### Progress report: searching crystals of space group P4/mmm for a given maximum zone-centre phonon frequency without LO shift

This search covers 11 crystals of space group P4/mmm. The target is a maximum zone-centre phonon frequency without LO shift of 213.31 cm⁻¹, with a tolerance of 30.00 cm⁻¹, and I calculate the candidates singly with PET-OMat-S in UPET 0.3.1.

The following table lists the known mean atomic mass for each candidate.

| candidate | mean atomic mass (u) |
|---|---|
| InCo6BiN2 | 71 |
| RbKSn2I6 | 112 |
| InSb | 118 |
| IrRuSi2 | 87 |
| Sr2VPtO6 | 52 |
| CoNiMo2 | 77 |
| Al3Cu2Ir | 67 |
| CrW2O9 | 47 |
| TiAlCN | 25 |
| Ba2MnHgS4 | 82 |
| InFePd6 | 101 |

Earlier results for crystals of space group P4/mmm indicate that the maximum zone-centre phonon frequency without LO shift tends to be lower when the mean atomic mass is higher, so I chose candidates with this in mind.

First I calculated InCo6BiN2, and the maximum zone-centre phonon frequency without LO shift is 538.73 cm⁻¹.

Since the result is too high, I moved to InFePd6, whose mean atomic mass is higher at 101 u. The result is 205.96 cm⁻¹.

This crystal is the one that matches the target of 213.31 cm⁻¹, so the search is complete.